# A crystal with a set shear modulus among crystals that contain vanadium

Search among 11 crystals that contain vanadium for a shear modulus of 115.04 GPa within 7.00 GPa, calculating one candidate at a time with LDA in SIESTA. The table gives the formation energy of each candidate, taken from earlier calculations.

| candidate | formation energy (eV/atom) |
|---|---|
| NbVN2 (P-3m1) | -1.6686 |
| V4CN3 (Cmmm) | -1.3747 |
| VIrSi (half-Heusler) | -0.6046 |
| VGe2Sb (R3m) | 0.2044 |
| VCoSi (half-Heusler) | -0.6486 |
| TaVN2 (P-3m1) | -1.6588 |
| Sr2VAlO6 (Fm-3m) | -3.3829 |
| VFeSb (half-Heusler) | -0.2166 |
| TiVN2 (P-3m1) | -1.9213 |
| VWN2 (P-3m1) | -1.3546 |
| Ta2VN3 (R32) | -1.8385 |

Among crystals that contain vanadium, a higher formation energy has mostly gone with a lower shear modulus in earlier results. The choice follows this.

The first candidate, V4CN3, gives 194.02 GPa. This is too high, so a crystal with a higher formation energy is taken next: VFeSb, whose formation energy is -0.2166 eV/atom. It gives 76.11 GPa. The last two results, joined by a straight line, reach the target at a formation energy of approximately -0.5990 eV/atom. The next candidate is therefore VIrSi (-0.6046 eV/atom), giving 80.93 GPa. The value lies below the target, and a candidate with a lower formation energy is taken: VWN2 (-1.3546 eV/atom), which gives 252.31 GPa. By a straight line through the last two points, the target lies near -0.7539 eV/atom in formation energy. VCoSi (-0.6486 eV/atom) is nearest and gives 113.48 GPa. It is within tolerance, so this is the crystal sought.